**A search among films that contain magnesium for a given minimum direct gap**

Which of 11 films that contain magnesium has a minimum direct gap of 3.9 eV, within 0.1 eV? To find out, we calculate the minimum direct gap of one candidate after another with r2SCAN in VASP. The following table lists the mean nearest-neighbour distance of each candidate, taken from earlier calculations.

| candidate | crystal structure | film | mean nearest-neighbour distance (Å) |
|---|---|---|---|
| MgBe2As2(11-20) | P-3m1 | 3.8 Å | 2.2908 |
| MgZnSeS(11-20) | P3m1 | 10.0 Å | 2.3781 |
| Mg2PCl(11-20) | P-6m2 | 9.0 Å | 2.5663 |
| MgSnPbSe3(11-20) | P3m1 | 8.3 Å | 2.6891 |
| MgCdSe2(11-20) | R3m | 6.5 Å | 2.5441 |
| MgZn2O3(010) | Imm2 | 14.5 Å | 1.9377 |
| MgPbS2(010) | Pmmn | 14.2 Å | 2.6554 |
| MgZnCd3Te5(11-20) | R3m | 9.0 Å | 2.7270 |
| MgSiO3(11-20) | R3c | 4.8 Å | 1.7703 |
| Mg2Ge(111) | antifluorite | 7.4 Å | 2.7142 |
| Mg2Si(111) | antifluorite | 14.6 Å | 2.7119 |

The choice of candidates is guided by earlier results for films that contain magnesium, in which a larger mean nearest-neighbour distance mostly came with a smaller minimum direct gap.

The search begins with Mg2Ge(111). Its calculated minimum direct gap is 1.2 eV. To bring the value up, we go to a smaller mean nearest-neighbour distance. The candidate MgZn2O3(010), at 1.9377 Å, gives 2.1 eV. This is too low, so a crystal with a smaller mean nearest-neighbour distance is next: MgSiO3(11-20), whose mean nearest-neighbour distance is 1.7703 Å. It gives 4.1 eV. According to the search rule and the results of the three runs made so far, the wanted mean nearest-neighbour distance lies between 1.7703 Å and 1.9377 Å. None of the crystals not yet tried lies in that range. The search therefore ends without a match, the closest result being that of MgSiO3(11-20) at 4.1 eV.